Question: at what pressure is the lattice parameter a of TaVN2 (P4/mmm) equal to 3.035 Å, within 0.002 Å? Method: PBE calculations with SIESTA 5.4.2. The choice is limited to 0, 2.5, 5 and 10 GPa, the only settings at which runs can be made.

We start at 2.5 GPa and get 3.040 Å. So far the result is too high. We know that pressure usually shortens the lattice parameters, so we move to 10 GPa and get 3.018 Å. A straight line through the last two runs reaches the target at about 4.2 GPa. The nearest available setting is 5 GPa, which gives 3.032 Å. No setting hits the target. The neighbours 2.5 GPa and 5 GPa give results on either side of 3.035 Å, but neither is within the tolerance. The closer one is 5 GPa, with 3.032 Å. A straight line between the two reaches 3.035 Å at about 4.1 GPa.